Suppose we need the change in volume per atom of MgCdC12 (P6/mmm) to be -11.209 %, within 0.600 %. We find the pressure that achieves this by calculating with PBEsol in GPAW at one setting after another. The calculations can only be run at the following settings: 5, 10, 15 and 20 GPa.

We begin at 20 GPa and obtain -23.243 %.

With the starting setting at one extreme and its result too low, the remaining options all lay in one direction. Following that direction, 10 GPa was run next and gave -15.906 %.

A linear estimate from the last two runs puts the target at roughly 3.6 GPa. The nearest setting available is 5 GPa, and the run there yields -10.804 %.

This meets the target within the tolerance, and the search stops here. All together, three runs were made.